### The mean nearest-neighbour distance of Ga2O3 (C2/m) as a function of pressure: work so far

At which pressure does Ga2O3 (C2/m) reach a mean nearest-neighbour distance of 1.8813 Å, within 0.0010 Å? We settle this with GFN1-xTB calculations done in tblite. The setup allows runs at 0, 1.5, 3 and 6 GPa only, and nothing in between.

Our first calculation was done at 1.5 GPa. It gives 1.8755 Å. Our current value was too low. Physics helps here: pressure usually brings the atoms closer together. That fixes the side of the next setting, 0 GPa, and the run there gave 1.8813 Å. This result is inside the tolerance, so the search is complete.